Minimum direct gap of GaAlN2 (P3m1) versus biaxial strain in the (10-10) plane: search for a target value

For GaAlN2 (P3m1), the biaxial strain in the (10-10) plane giving a minimum direct gap of 2.65 eV (within 0.01 eV) is determined by LDA calculations in VASP. Structural relaxation preceded these calculations and was done with PBE. Only the settings -2.4, -1.6, -0.8 and 0 % are accessible to the calculations.

We start at 0 % and obtain 2.60 eV.

With the value of the first run too low at the extreme setting, the search can proceed in one direction only. It continues with −1.6 %, giving 2.70 eV.

A straight line through the last two runs reaches the target at about −0.80 %. The nearest available setting, −0.8 %, gives 2.65 eV.

The result meets the target of 2.65 eV within tolerance, so the search stops here, after three runs.